### Tuning the minimum direct gap of TiO2 (I4_1/amd) through the biaxial strain in the (110) plane

This section searches for the biaxial strain in the (110) plane at which TiO2 (I4_1/amd) has a minimum direct gap of 3.881 eV, within 0.007 eV. The runs use HSE06 in VASP 6.6.1. For the crystal structures, a prior relaxation with PBEsol was used. Results are available for -3, -2, -1 and 0 %, and nowhere in between.

The search opens with a run at 0 %, which gives 3.910 eV. With the first run at an extreme setting and a result above the target, there is no room to go further out. The search continues with -2 % and obtains 3.833 eV. Drawing a straight line through the last two results puts the target near -0.8 %. The closest setting on offer, -1 %, gives 3.877 eV. Since this lies within the tolerance of the target, no further runs are needed.